## Screening crystals that contain calcium for a given effective electron mass

Which of 10 crystals that contain calcium has an effective electron mass of 2.22 mₑ, within 0.01 mₑ? The effective electron mass is calculated with TASK in VASP 6.6.1, one candidate at a time. The calculations start from structures already relaxed with HSE06. The table lists the band gap for each candidate, taken from earlier calculations.

```
candidate	structure	band gap (eV)
CaMg2Se3	P-3m1	3.81
Ca2GeO4	I4/mmm	4.98
Ba2Ca2BiSbS	I4mm	1.66
CaAg2S2	P-3m1	1.98
BaCa2PbBiSbS	I4mm	1.11
CaInAgSe3	Cm	1.46
CaF2	fluorite	10.46
Ca2Pb2BiSbS	I4mm	1.24
CaMg2S3	P-3m1	4.09
Ca6SeS5	P-62m	3.94
```

Within crystals that contain calcium, band gap and effective electron mass mostly rise together in earlier results, with a larger band gap giving a larger effective electron mass. This guides which candidate comes next.

Ca6SeS5 comes first. Its effective electron mass is 0.55 mₑ.

Too low, so the search moves to a larger band gap. CaF2, at 10.46 eV, gives 2.22 mₑ.

It is therefore the crystal that was sought, and no further candidates need checking.